# Searching crystals of space group Imma that contain fluorine for a target volume per atom

We have 9 crystals of space group Imma that contain fluorine and want one whose volume per atom is 18.13 Å³, give or take 0.08 Å³. The volume per atom is calculated with PBE+U in VASP, one candidate at a time. Below is the mean atomic mass for every candidate, known before the search starts.

```
candidate,mean atomic mass (u)
CsGaCoF6,42
K2MnAlF7,27
RbCoNiF6,35
MnCoAg2F7,42
CrNiCu2F7,34
CsMnPdF5,49
ZnTl2FeF7,60
KCoNiF6,30
CsCoNiF6,41
```

In earlier results for crystals of space group Imma that contain fluorine, those with a higher mean atomic mass have tended to show a larger volume per atom, and we use that to choose the next candidate. We began with K2MnAlF7, whose volume per atom comes out at 14.86 Å³. That is too low, so we moved to a crystal with a higher mean atomic mass: CsMnPdF5, at 49 u. It gives 18.08 Å³. With that, we have found the crystal we wanted, and no further candidates need checking.